## Setting pressure so that Ta2NbAsO10 (Pm) has the wanted lattice parameter c

Search over pressure for Ta2NbAsO10 (Pm): the lattice parameter c should come to 12.5548 Å within 0.0100 Å. Calculations: PBE, the unnamed code. Only the settings 0, 5, 10, 15 and 20 GPa are open for runs.

First run at 0 GPa: 12.7805 Å. The value so far is too high. Since pressure usually shortens the lattice parameters, the next setting is 5 GPa, which gives 12.7100 Å. From a linear estimate, the target lies at about 16.0 GPa. Running the nearest setting, 15 GPa: 12.5591 Å. This is within the tolerance, so the search ends.